Which of 13 crystals that contain indium has a Debye temperature of 518.5 K, within 10.0 K? I calculate the Debye temperature candidate by candidate with SevenNet-l3i5+D3(BJ) in SevenNet.

Earlier calculations give the following volume per atom for the candidates.

```
candidate    structure  volume per atom (Å³)
ScIn3O6             R3                 12.70
AlGaIn2O6        P-3m1                 11.43
GaInN2            P3m1                 13.59
AlInCdO4           R3m                 12.49
In2AsP           P-4m2                 27.05
Al2GaIn3Sb6         Cm                 31.77
AlInCu2O4         P2/m                 11.86
AlInO3              Cm                 11.19
AlInPO5             P1                 11.84
AlInO3            Imma                 10.07
Zn2AlIn3O8        R-3m                 12.19
AlInS3              Cm                 20.66
ScGa2InO6           R3                 11.03
```

In earlier results for crystals that contain indium, the ones with a larger volume per atom have mostly shown a lower Debye temperature. This guides which candidate I try next. My first calculation is for AlInCu2O4. It gives 442.0 K. The last value is too low. I continue with AlInO3 (Imma), whose volume per atom of 10.07 Å³ is smaller, and get 618.5 K. Drawing a straight line through the last two results gives a volume per atom of about 11.08 Å³ for the target. Of those left, ScGa2InO6 is closest, at 11.03 Å³. The result is 511.9 K. This is the crystal sought. The search is complete.